The aim was to find, among 15 crystals that contain silicon, a crystal whose minimum direct gap equals 3.3 eV to within 0.1 eV. Each candidate was calculated in turn using revPBE in FLEUR MaX-R8.1. The geometries were taken from earlier relaxations performed with PBEsol.

The candidates and their known mean atomic masses are listed in the table below.

| candidate | mean atomic mass (u) |
|---|---|
| ZnSiN2 (P3m1) | 30.4 |
| SiC3 (P-4m2) | 16.0 |
| SiGe (zinc blende) | 50.4 |
| OsSi (P2_13) | 109.2 |
| CrSi2 (P6_422) | 36.1 |
| TiSiC2 (P-4m2) | 25.0 |
| ZrSiC2 (P6_3mc) | 35.8 |
| TiSiC2 (P3m1) | 25.0 |
| HfSiO4 (P2_1/c) | 45.1 |
| Mg2SiO4 (spinel) | 20.1 |
| Si3Ge5Sn2 (I-4m2) | 68.5 |
| Si3GeO8 (C2/m) | 23.7 |
| SiC (P6_3mc) | 20.0 |
| SiGe (Cm) | 50.4 |
| SrGaSiH (P3m1) | 46.6 |

In previous work on crystals that contain silicon, crystals with a higher mean atomic mass were found for the most part to have a smaller minimum direct gap. This observation informed the order in which candidates were examined. For the first candidate, Si3Ge5Sn2, the calculation gave 0.2 eV. With the result below the target, the search moved to SiC, whose mean atomic mass is lower at 20.0 u, and obtained 3.4 eV. As the value lies within the tolerance, this is the crystal sought, found after two runs.